At which biaxial strain in the (010) plane does the volume per atom of AlAg (Pmmn) come to 16.74 Å³, within 0.03 Å³? This is determined here with PET-MAD-S 1.6 calculations carried out in UPET. Runs can be carried out only at -1.2, 0, +1.2 and +2.4 %, so the answer has to be found among these settings.

The search begins at 0 %, where the result is 16.40 Å³.

Stretching a crystal usually gives it more volume, as is known from physics. With the current value too low, this fixes the side on which the next setting lies, and +2.4 % was therefore run. Its result was 16.74 Å³. The value now agrees with the target of 16.74 Å³ within the tolerance, and the search is complete after two runs.